Biaxial strain in the (10-10) plane as a means to set the volume per atom of LuCuSn (P6_3mc)

For LuCuSn (P6_3mc), the volume per atom is to reach 20.274 Å³, within 0.040 Å³. The biaxial strain in the (10-10) plane needed for this is found with PBEsol calculations in GPAW 26.7.0. The calculations cover only the settings -1.6, -0.8, 0, +0.8 and +1.6 %.

The search starts at 0 %. This gives 19.845 Å³. The result so far is too low. Since stretching a crystal usually gives it more volume, the next setting is +0.8 %. It gives 20.059 Å³.

A straight line through the last two runs reaches the target at about +1.60 %. The nearest setting available is +1.6 %. It gives 20.276 Å³. With this, the target is reached. Three runs were needed in total.